Computational screening of crystals that contain tin by shear modulus

One at a time, 14 crystals that contain tin are calculated with PET-OMat-S in UPET until one gives a shear modulus of 38 GPa within 1 GPa. For each candidate, the mean nearest-neighbour distance from earlier calculations is shown below.

\begin{tabular}{lr}
\hline
candidate & mean nearest-neighbour distance (Å) \\
\hline
TiWSnTe6 (Cm) & 2.778 \\
Li2Ag2Sn2SbAs3 (Fmm2) & 2.681 \\
ZnNiSn8 (C222) & 2.757 \\
Sn4SeS7 (R3m) & 2.612 \\
Si4Ge6SnPb (C2) & 2.488 \\
Si2SnC3 (P6\_3mc) & 1.929 \\
CoAuSn2 (R3) & 2.625 \\
Ta2NiSnO8 (C2/m) & 1.887 \\
NiAu5Sn6 (R-3) & 2.729 \\
ZnSnS2 (R-3m) & 2.680 \\
AuPtGe2Sn6 (P1) & 2.772 \\
Ge4Sn5C (Imm2) & 2.505 \\
Co3Mo3Si2GeSn (Pm) & 2.359 \\
Si2Ge3Sn (P3m1) & 2.468 \\
\hline
\end{tabular}

The choice of candidates relies on a trend from earlier results for crystals that contain tin: a larger mean nearest-neighbour distance mostly goes with a lower shear modulus.

The calculation for Sn4SeS7 comes first and returns 25 GPa. Next is Si4Ge6SnPb, whose mean nearest-neighbour distance of 2.488 Å is smaller. Its result is 36 GPa. The linear estimate for mean nearest-neighbour distance is about 2.465 Å. Of the remaining candidates, Si2Ge3Sn (2.468 Å) is nearest and returns 38 GPa. This crystal is the one sought, and the search ends after three runs.